## Finding the biaxial strain in the (001) plane that gives Fe4Ni3Pt (C2/m) a chosen volume per atom

We want the biaxial strain in the (001) plane that brings the volume per atom of Fe4Ni3Pt (C2/m) to 11.39 Å³. A deviation of up to 0.03 Å³ is accepted. The runs use EAM, in LAMMPS 22 Jul 2025. Only a fixed set of settings is allowed: -1, 0, +1 and +2 %.

The first run is at -1 %. It gives 11.29 Å³.

The result so far is too low. Physics gives a guide here: stretching a crystal usually gives it more volume. Following it, we choose 0 % and obtain 11.45 Å³. No setting meets the target. The settings -1 % and 0 % are neighbours, and 11.39 Å³ falls between their results. Both miss the tolerance. The nearer is 0 %, with 11.45 Å³. Linear interpolation puts the target at roughly -0.4 %.